This workflow searches for the biaxial strain in its plane that brings the film height of AlSe (single layer) to 4.963 Å (tolerance 0.007 Å). Each run is a rev-vdW-DF2 calculation in CP2K 2026.2. Only the settings -2, -1, 0, +1 and +2 % are available for runs in this workflow.

Starting at 0 % gives a value of 4.933 Å.

Too low. A single run cannot indicate the direction of change, so we try -1 % next, which gives 4.966 Å.

That is within the tolerance of the target value, and no further runs are needed.

Interpolated between runs, the exact value of 4.963 Å corresponds to about -0.91 %.